## Finding the thickness of a film with (10-10) faces at which CoGe2 (CdI2 type) reaches a target work function

Here the thickness of a film with (10-10) faces is varied until the work function of CoGe2 (CdI2 type) comes to 4.310 eV, allowing 0.010 eV either way. Each run is a PBE calculation in Quantum ESPRESSO. The set of settings is fixed at 5.3, 7.9, 10.5 and 13.1 Å, and runs outside that set are not possible.

The first run, at 10.5 Å, gives 4.352 eV. Since the result is too high and a single run cannot tell the direction, I checked 7.9 Å as well. The result there is 4.462 eV. The result got further from the target, so I switched direction and tried 13.1 Å, which gives 4.305 eV. That counts as a match for the target, and the search is finished after three runs.